**Finding a wanted net spin moment per atom among crystals of space group Cm**

We search 12 crystals of space group Cm for a net spin moment per atom of 0.29 μB within 0.04 μB, computing one candidate at a time with r2SCAN in the unnamed plane-wave code. All calculations use geometries relaxed beforehand with PBEsol. Earlier calculations give the density of states near the Fermi level for every candidate. We collect these values in the following table.

| candidate | DOS within 0.2 eV of the Fermi level (states/eV per atom) |
|---|---|
| Co3Rh2Ir | 0.94 |
| Ti3CrCN3 | 0.26 |
| TaCrN2 | 0.49 |
| Fe3CoNiPd | 0.75 |
| InCo2Cu | 0.64 |
| Co2CuAg | 0.64 |
| Co3Ni3Pd4 | 1.01 |
| CrW2MoN4 | 0.44 |
| FeCo2NiB2 | 0.68 |
| Co2CuPt | 0.73 |
| Co2NiCu | 0.91 |
| Co2Ni3Cu2 | 0.89 |

The choice follows a trend from earlier results for crystals of space group Cm. Where the density of states near the Fermi level is higher, the net spin moment per atom is mostly larger as well.

Co2CuAg comes first, with a net spin moment per atom of 0.89 μB. Too high, so you choose Ti3CrCN3, whose density of states near the Fermi level is lower at 0.26 states/eV per atom. The calculation gives 0.20 μB. That is too low, so the next candidate has a higher density of states near the Fermi level: CrW2MoN4, with 0.44 states/eV per atom. It gives 0.31 μB. That matches the target of 0.29 μB, and the search ends after three runs.